**Finding the biaxial strain in the (0001) plane that gives LaCoO3 (R-3c) a desired volume per atom**

At which biaxial strain in the (0001) plane does the volume per atom of LaCoO3 (R-3c) come to 10.855 Å³, within a tolerance of 0.010 Å³? To answer this, a series of PBEsol calculations was run in VASP. Calculations are available only at -1, -0.5, 0, +0.5 and +1 %, so the answer can be given only in terms of these settings.

Starting at -0.5 %, the first run returns 10.735 Å³. It is established that stretching a crystal usually gives it more volume. As the value found up to this point is too low, the search continued at 0 %, where the calculation gave 10.795 Å³.

From a straight line through the last two results, the target should be reached at about +0.50 %, and the run at the nearest available setting, +0.5 %, yields 10.855 Å³. With this value inside the tolerance, the search is complete, having taken three runs in total.